# Search over the strain along [010] under uniaxial stress for a specified volume per atom in BaCaHf2O6 (Pm)

Target: a volume per atom of 14.23 Å³ for BaCaHf2O6 (Pm), within 0.01 Å³. The setting varied is strain along [010] under uniaxial stress, and each run is carried out with PBEsol in the unnamed code. The workflow supports runs at the following settings only: 0, +0.75, +1.5 and +2.25 %.

At +1.5 %, the initial run yields 14.18 Å³. Because stretching a crystal usually gives it more volume and the current value is too low, the workflow selects +2.25 % as the next setting. It returns 14.23 Å³. As this falls within the tolerance, the search is complete after two runs.